Which of 9 crystals that contain zinc has a formation energy of −0.47 eV/atom, within a tolerance of 0.10 eV/atom? To answer this, the formation energy of individual candidates is calculated in turn with LDA in GPAW. Earlier calculations provide the mean nearest-neighbour distance for every candidate. These values are collected below.

| candidate | mean nearest-neighbour distance (Å) |
|---|---|
| ZnPd (R-3m) | 2.56 |
| BaZnAsF (P4/nmm) | 2.56 |
| BaZn2P2 (P-3m1) | 2.57 |
| MgZnSi2O6 (R3) | 1.81 |
| ZnRh (CsCl type) | 2.55 |
| MgZnSe2 (Pmc2_1) | 2.44 |
| ZnSnO2 (P-4m2) | 2.07 |
| Mg3Zn2Cd3Se8 (Pm) | 2.48 |
| MgSc4ZnO8 (F-43m) | 2.01 |

In selecting candidates, use is made of the observation, based on earlier results for crystals that contain zinc, that a larger mean nearest-neighbour distance is mostly associated with a higher formation energy. The search begins with MgZnSe2, for which the calculation gives −0.94 eV/atom. This value is too low, so a crystal with a larger mean nearest-neighbour distance is considered next: ZnPd, whose mean nearest-neighbour distance is 2.56 Å. It gives −0.43 eV/atom. This crystal is therefore the one that was sought, and the search ends after two runs.